To establish the pressure that gives Ru (hcp) a density of 12.3 g/cm³, within 0.1 g/cm³, a series of GFN1-xTB calculations is run in tblite. Calculations are available only at 0, 4, 8 and 16 GPa.

Starting at 16 GPa, the calculation gives 12.7 g/cm³. So far the result is too high. It is known that pressure raises the density. The search therefore moves to 4 GPa, and the result there is 12.1 g/cm³.

A straight line through the two most recent results suggests the target near 8.0 GPa. The closest available setting is at 8 GPa, and there the value is 12.3 g/cm³. The result meets the target of 12.3 g/cm³ within the tolerance, so the search stops after three runs.